### Finding a crystal with a chosen volume per atom among crystals of space group P4/mmm that contain sulfur

Our question: which of 16 crystals of space group P4/mmm that contain sulfur has a volume per atom of 26.959 Å³, within 1.000 Å³? We calculate the volume per atom for one candidate at a time, with PBE in the unnamed plane-wave code. The mean atomic mass needs no new calculation. Here are the known values for all candidates.

```
candidate  mean atomic mass (u)
Zn2S                       54.3
Tl2S3                     101.0
Mg5ZnS6                    31.6
Mg3CdS4                    39.2
Ge2Sb2S                    84.2
MgSI                       61.1
SnPb5S6                   112.3
Zr2S3                      55.7
Ga2S                       57.2
Hg2S                      144.4
Cd2S                       85.6
In3S2                      81.7
Zn3S                       57.0
ScB3S                      21.9
BiSbTe2S                  123.6
Na4AgS3                    37.0
```

Among crystals of space group P4/mmm that contain sulfur, a higher mean atomic mass mostly goes with a larger volume per atom. This guides our choice.

1. The first candidate is Tl2S3. Its volume per atom comes out at 29.193 Å³.
2. Above the target, so the next candidate should have a lower mean atomic mass. Cd2S, at 85.6 u, gives 35.347 Å³.
3. The value for Cd2S went the wrong way. A rule of thumb is only a tendency. Clearly the mean atomic mass is not the whole story. We keep searching. Since the value exceeds the target, the next candidate should have a lower mean atomic mass. This is Zn3S, at 57.0 u, which yields 16.443 Å³.
4. A linear estimate from the last two results points to a mean atomic mass near 72.9 u. The closest remaining candidate is In3S2, with 81.7 u. Its result is 27.871 Å³.

That is our crystal. In total we made four runs.